The question here is at which biaxial strain in the (0001) plane the density of ZnHgS2 (R3m) reaches 6.098 g/cm³, within 0.010 g/cm³. Calculations with PBE+D3(BJ) in GPAW 26.7.0 are used to answer it. Only the settings 0, +1, +2 and +3 % were available for the runs.

Starting at +2 %, the calculation gives 5.949 g/cm³.

It is known that stretching a crystal usually lowers its density. With the present value too low, the next run therefore uses 0 %, which yields 6.092 g/cm³.

The tolerance is satisfied at this point, which concludes the search.